## Solution: picking one of the crystals that contain niobium with a set density of states near the Fermi level

Problem: which of 11 crystals that contain niobium has a density of states near the Fermi level of 0.158 states/eV per atom, within 0.020 states/eV per atom? The density of states near the Fermi level is calculated with r2SCAN in VASP, one candidate at a time. The mean nearest-neighbour distance of each candidate is known from earlier calculations:

```
candidate  structure  mean nearest-neighbour distance (Å)
NbV3Si4         Pmmm                                2.519
Nb6BC3          Amm2                                2.323
NbIr            Pmma                                2.762
NbSi3C4         Cmmm                                2.042
TaNb2P3         Immm                                2.489
Nb3Ru2N5        R-3m                                2.149
Ta5NbC3         P31m                                2.189
TiNbCN           R3m                                2.161
HfNbAlN3        P3m1                                2.115
ZrNb2N3       I4/mmm                                2.190
HfNb2CrC4        R3m                                2.205
```

Guide for the choice: in earlier results for crystals that contain niobium, the density of states near the Fermi level is mostly higher where the mean nearest-neighbour distance is larger.

Candidate one, NbV3Si4, has a density of states near the Fermi level of 0.623 states/eV per atom. The result lies above the target, so HfNbAlN3, whose mean nearest-neighbour distance is smaller at 2.115 Å, is tried. It gives 0.165 states/eV per atom. Since this result meets the target within the tolerance, this crystal is the answer.